### Mean nearest-neighbour distance across crystals that contain tin: finding a crystal with a set value

Using VASP and PBE, the mean nearest-neighbour distance of 8 crystals that contain tin is calculated candidate by candidate until one reaches 2.592 Å within 0.020 Å. The mean atomic mass of each candidate is already known and listed below.

```json
[
  {"candidate": "NbSnPb2O6", "structure": "P4/mmm", "mean atomic mass (u)": 72},
  {"candidate": "SiGeSn2O8", "structure": "Imm2", "mean atomic mass (u)": 39},
  {"candidate": "Hf2Sn2Te3Se4S", "structure": "P1", "mean atomic mass (u)": 110},
  {"candidate": "In2Sn2O7", "structure": "Fd-3m", "mean atomic mass (u)": 53},
  {"candidate": "InCoAu2Sn", "structure": "P3m1", "mean atomic mass (u)": 137},
  {"candidate": "Ta3SnS6", "structure": "P6_3/mcm", "mean atomic mass (u)": 85},
  {"candidate": "Ge6SnPb", "structure": "Pm", "mean atomic mass (u)": 95},
  {"candidate": "Sc2Co2SiSn", "structure": "Fmm2", "mean atomic mass (u)": 59}
]
```

Among crystals that contain tin, earlier results show that the mean nearest-neighbour distance is mostly larger where the mean atomic mass is higher. This rule guides the search. We begin with In2Sn2O7 and obtain 2.116 Å. To bring the value up, the next candidate has a higher mean atomic mass: Hf2Sn2Te3Se4S (110 u). It returns 2.566 Å. As the value falls short of the target, the next candidate should have a higher mean atomic mass. This is InCoAu2Sn, at 137 u, which gives 2.753 Å. Here the search ends without a result. By the rule that guided it and the outcome of the three runs, the wanted mean atomic mass lies between 110 u and 137 u. Since none of the untried candidates falls in that interval, there is nothing left to compute. The closest value obtained was 2.566 Å, for Hf2Sn2Te3Se4S.